We look for the biaxial strain in the (0001) plane at which Pb3TeSe2 (P-3m1) has a strain normal to the plane of 0.928 %. A deviation of up to 0.200 % is accepted. Each run is a PBEsol calculation with VASP. Runs are only possible at -1.5, -0.75, +0.75 and +1.5 %.

At +0.75 %, the first calculation gives -0.810 %. The last result is too low. The relevant physics is that a crystal that is stretched in a plane usually gets thinner across it. -1.5 % lies on the side this suggests. Its result is 1.653 %. A straight line through the last two runs reaches the target at about -0.84 %. The nearest available setting is -0.75 %, which gives 0.833 %. The result falls within the tolerance. The search is done, with three runs in total.